This search targets a formation energy of −1.499 eV/atom, within 0.090 eV/atom, among 13 crystals of three elements. Each candidate is calculated separately with r2SCAN in the unnamed code.

The table lists each candidate with its known mean atomic mass.

```
candidate  structure  mean atomic mass (u)
KAlTe2        I4/mcm                  80.3
K4CdAs2         R-3m                  59.8
W3TeO12         Pmm2                  54.4
TiCu2Mo        P-6m2                  67.7
ScAlO3      P6_3/mmc                  24.0
ZnSiO3          Imm2                  28.3
TiSn2O6           C2                  42.4
WMoC2          P-6m2                  76.0
Ta2NbW5       I4/mmm                 171.8
Tl4Se3S         Fmm2                 135.8
MgPt2W        P4/mmm                 149.6
Ti2SiGe         C2/m                  49.1
CaLaSn      P6_3/mmc                  99.2
```

For crystals of three elements, a higher formation energy has mostly been found together with a higher mean atomic mass, and the selection relies on this.

We start with TiCu2Mo, which gives 0.266 eV/atom. The value is too high. Next comes ScAlO3, with a lower mean atomic mass of 24.0 u, giving −3.569 eV/atom. Linear estimation gives a mean atomic mass of about 47.6 u for the target. Among the candidates left, Ti2SiGe lies nearest at 49.1 u, and its result is −0.509 eV/atom. Drawing a straight line through the last two results suggests a mean atomic mass near 41.0 u. The nearest remaining candidate is TiSn2O6 (42.4 u), giving −2.220 eV/atom. The search ends without a match. The results so far and the guiding rule place the wanted crystal at a mean atomic mass between 42.4 u and 49.1 u, yet no untried candidate lies in that interval. The closest result, −2.220 eV/atom, belongs to TiSn2O6.